## TaC (rock salt): reaching a target Fermi velocity by varying the biaxial strain in the (111) plane

For TaC (rock salt), the task is to find the biaxial strain in the (111) plane at which the Fermi velocity comes to 9.75 ×10⁵ m/s, give or take 0.01 ×10⁵ m/s. The runs were done with AM05 in Elk 10.4.9. The structures were not relaxed with the same method. That step had been done with r2SCAN beforehand. One thing to be aware of is that the setting cannot be varied freely. Runs are possible at -3.6, -2.4, -1.2 and 0 % and at no other values.

The first run, at -2.4 %, gives 9.79 ×10⁵ m/s. That is too high, and one run alone does not tell which way to go, so the second run is at -3.6 %. It gives 9.82 ×10⁵ m/s. If the value changed linearly, the target would be reached near -0.8 %. So the next run is at -1.2 %, the nearest setting available, giving 9.75 ×10⁵ m/s. Since this is within the tolerance, the search is finished, with three runs in total.